At which strain along [0001] under uniaxial stress does the volume per atom of SiC (P3m1) reach 10.23 Å³, within 0.01 Å³? Calculations with EDIP in LAMMPS answer this. For this question the available settings are -3.6, -2.4, -1.2 and 0 %, and the answer must be drawn from among them.

At 0 %, the starting point, the result is 10.38 Å³. It helps here to recall that stretching a crystal usually gives it more volume. The value obtained so far is too high, so the next run uses -1.2 %, on the side this indicates, and yields 10.30 Å³. A linear estimate from the last two runs places the target near -2.3 %. We take the nearest available setting, -2.4 %, and obtain 10.23 Å³. With this result inside the tolerance, the search is complete. It took three runs.